The question was which strain along [001] under uniaxial stress brings the volume per atom of VGa3 (Pm-3n) to 16.218 Å³, give or take 0.010 Å³. I answered it with PET-OMat-S runs in UPET. The calculations can only be done at -1.6, -0.8, 0, +0.8 and +1.6 %, so those are the values to pick from.

First I tried 0 %. The result was 16.144 Å³.

So far the value is too low. Since stretching a crystal usually gives it more volume, the next setting should be +1.6 %. It gives 16.287 Å³.

Drawing a straight line through the last two points gives about +0.83 %. The closest I could run was +0.8 %, which gave 16.215 Å³.

This lies within the tolerance of the target. The search took three runs.

All runs are in the table below, first to last.

```
strain (%)	volume per atom (Å³)
0	16.144
1.6	16.287
0.8	16.215
```